We searched for the biaxial strain in the (001) plane at which Sc2InN3 (C2/m) had a minimum direct gap of 0.882 eV, allowing a deviation of 0.007 eV. All runs used LDA in SIESTA 5.4.2. We could only run calculations at -2.4, -1.6, -0.8 and 0 %, so we limited the search to these settings.

Our first run was at -2.4 %. It gave 0.830 eV.

We had started at one end of the range, and the result there was already too low. Because no setting lay further out on that side, the search could only continue in the other direction. The next run used -0.8 % and returned 0.931 eV.

From the last two points, a straight line gave about -1.58 % for the target. The nearest available setting was -1.6 %. It gave 0.882 eV.

That was close enough, and the search ended here.